Finding the thickness of a film with (110) faces that gives AlAs (zinc blende) a chosen minimum direct gap

The task: find the thickness of a film with (110) faces at which AlAs (zinc blende) has a minimum direct gap of 2.043 eV, give or take 0.030 eV. Calculations with r2SCAN, run in VASP 6.6.1, will answer it. You cannot pick any value you like here. Runs are possible at 4, 8, 12 and 16.1 Å, and at no other settings.

To begin, a run at 12 Å yields 1.947 eV. This value is below the target, and one point alone does not show the direction to move. A second run at 4 Å gives 2.586 eV. The target lies between the results at 4 Å and 12 Å, so the next run is at 8 Å, between the two. It gives 2.062 eV. Since this lies within the tolerance, no further runs are needed.